Share of Se replaced by Te and the mean nearest-neighbour distance of GaSe (single layer): locating a target value

Find the share of Se replaced by Te for which the mean nearest-neighbour distance of GaSe (single layer) equals 2.5011 Å, within 0.0050 Å. The calculations use PBEsol and run in GPAW. The allowed settings are 0, 16.7, 50, 83.3 and 100 %. We cannot run a calculation at any other setting.

The first setting is 100 %. The value there is 2.5509 Å.

The first run used a setting at one end of the range, and its value is too high. Only settings on one side remain. The next run uses 50 %. It gives 2.5036 Å.

This is within the tolerance, so the search ends.